### Finding the strain along [1-100] under uniaxial stress that gives a target volume per atom for CdZnS2 (P3m1)

For CdZnS2 (P3m1), I searched for the strain along [1-100] under uniaxial stress that gives a volume per atom of 21.631 Å³ within 0.010 Å³, using PBEsol in GPAW. There are no runs outside -3.6, -2.4, -1.2 and 0 %, so intermediate settings cannot be checked.

The initial calculation at 0 % gives 21.821 Å³. Current result: too high. Stretching a crystal usually gives it more volume, so the correction points one way, and -1.2 % is the next run. It gives 21.728 Å³.

The last two runs, joined by a straight line, reach the target at roughly -2.5 %. At -2.4 %, the nearest possible setting, the result is 21.633 Å³. The target was 21.631 Å³, and this result is within the tolerance, which ends the search.